We look for the biaxial strain in the (0001) plane at which Ag (P6_3/mmc) has a Fermi velocity of 14.544 ×10⁵ m/s. A deviation of up to 0.020 ×10⁵ m/s is accepted. Each run is an r2SCAN calculation with the unnamed plane-wave code. Runs can be done at -4.5, -3, -1.5 and 0 % and nowhere else. Any answer has to come from one of these settings.

We start at 0 %. The result is 14.393 ×10⁵ m/s.

Run one sat at the edge of the available settings. The value it gave was too low. So the search can only move one way from here. Next up is −1.5 %, which gives 14.557 ×10⁵ m/s.

This matches 14.544 ×10⁵ m/s within the tolerance. No further runs are needed.